Which of 8 crystals that contain selenium has a band gap of 0.39 eV, within 0.03 eV? We answer this by calculating one candidate at a time with PBEsol in Elk.

Before the search, the mean atomic mass of each candidate is available. The values are these:

```
candidate    structure  mean atomic mass (u)
SnPbSeS           Pmm2                 109.2
PbSe       zinc blende                 143.1
WSe3         ReO3 type                 105.2
HgSnSe2          P-4m2                 119.3
GaInSeS             Pm                  73.9
HgSe       zinc blende                 139.8
BeSe       zinc blende                  44.0
MgSnSe2           R-3m                  75.2
```

The choice is guided by earlier results for crystals that contain selenium. In those, crystals with a higher mean atomic mass mostly show a smaller band gap.

The first candidate is HgSnSe2. Its band gap comes out as 0.00 eV. That is too low, so a crystal with a lower mean atomic mass is next: WSe3, with a mean atomic mass of 105.2 u. It gives 0.00 eV. We are below the target and go to a lower mean atomic mass: the calculation for GaInSeS, with a mean atomic mass of 73.9 u, yields 0.77 eV. The value exceeds the target. A candidate with a higher mean atomic mass is MgSnSe2 (75.2 u), and its result is 0.29 eV. Here the search is closed with a negative result. The wanted crystal, aimed at 0.39 eV, should have a mean atomic mass from 73.9 u to 75.2 u, judging by the guiding rule and the data at hand. No untried candidate has a mean atomic mass there. Of all four runs, the one closest to the goal gave 0.29 eV for MgSnSe2.